## Tuning the film height of GaInSe2 (single layer) by changing the biaxial strain in its plane

For GaInSe2 (single layer), we looked for the biaxial strain in its plane at which the film height was 5.209 Å, give or take 0.007 Å. We ran PET-OMAD-S in UPET at one setting after another. We could only run calculations at 0, +1, +2 and +3 %, so we limited the search to these settings.

We began with a run at 0 %, which gave 5.253 Å. We had started at one end of the range, and the result there was already too high. Because no setting lay further out on that side, the search could only continue in the other direction. The next run used +2 % and returned 5.161 Å. The last two runs defined a straight line, which met the target at about +1.0 %. We chose +1 % as the nearest setting, and it gave 5.209 Å. The value lay within the tolerance, and the search was complete after three runs.